The task was to set the strain along [11-20] under uniaxial stress so that MoS2 (R3m) had a volume per atom of 17.249 Å³, within 0.010 Å³. Calculations with PBE+D3(BJ) in VASP answered it. The available settings were 0, +0.8, +1.6 and +2.4 %. No others could be used.

First we tried +1.6 %. That gave 17.318 Å³.

Stretching a crystal usually gives it more volume. The value so far was too high, so this fixed the side to search. We ran +0.8 % and obtained 17.244 Å³.

This lay within the tolerance of the target, so we stopped.

The runs, interpolated, put exactly 17.249 Å³ at about +0.854 %.